For SnO (Pmn2_1), the strain normal to the plane depends on biaxial strain in the (010) plane. The aim is a value of 0.575 %, within 0.100 %. The calculations are done with rVV10 in the unnamed code. The settings at which a calculation may be performed are restricted to -2.4, -1.2, +1.2 and +2.4 %.

The search begins at -2.4 %. There the value is 1.196 %.

So far the result was too high. It is known that a crystal that is stretched in a plane usually gets thinner across it. That pointed to +1.2 % as the next setting. The run gave -0.628 %.

A straight line through the last two runs reaches the target at about -1.2 %. The nearest available setting is -1.2 %. It gives 0.602 %.

This result is within the tolerance. In total the search used three runs.